NiWO4 (P2/c): adjusting strain along [001] under uniaxial stress to reach a given density

At what strain along [001] under uniaxial stress does the density of NiWO4 (P2/c) reach 8.21 g/cm³, within 0.01 g/cm³? We answer this with PBEsol calculations in VASP. We can carry out calculations at -3.6, -2.4, -1.2 and 0 %, and at no other settings.

Starting at 0 %, we obtain 8.14 g/cm³. The value so far is too low. Since stretching a crystal usually lowers its density, the next run uses -2.4 %, which gives 8.21 g/cm³. This is close enough to 8.21 g/cm³, and the search ends after two runs.